A search for elastic constant C13 among crystals that contain sodium

Here we search 12 crystals that contain sodium for an elastic constant C13 of 61.4 GPa, to within 1.0 GPa. Each candidate is calculated in turn with PBE, using VASP 6.6.1. The table below shows each candidate's formation energy, as found in earlier calculations.

```
candidate	structure	formation energy (eV/atom)
NaInO	P4/mmm	-0.926
NaAu3O2	P-3m1	-0.258
NaLiNb2O4	P-3m1	-2.338
NaInF4	R-3m	-2.584
NaBiSeS	R3m	-0.740
NaCaLaCl6	P312	-2.273
Na3Sb	P6_3/mmc	-0.437
NaSbF4	R-3m	-2.427
NaSbSeS	R3m	-0.641
Na2LiSbI6	P4/m	-0.885
CsNaAu2	P4/mmm	-0.251
NaLaO2	I4_1/amd	-2.707
```

In earlier results for crystals that contain sodium, a lower elastic constant C13 mostly came with a higher formation energy, so the formation energy serves as a guide.

The search opens with NaSbSeS, and the result is 22.9 GPa. The result is below the target. Moving to a lower formation energy, we try NaInF4 (-2.584 eV/atom), which gives 35.9 GPa. Too low, so the next pick has a lower formation energy. That is NaLaO2, at -2.707 eV/atom, and it comes out at 62.0 GPa. This is the crystal we were looking for, found after three runs.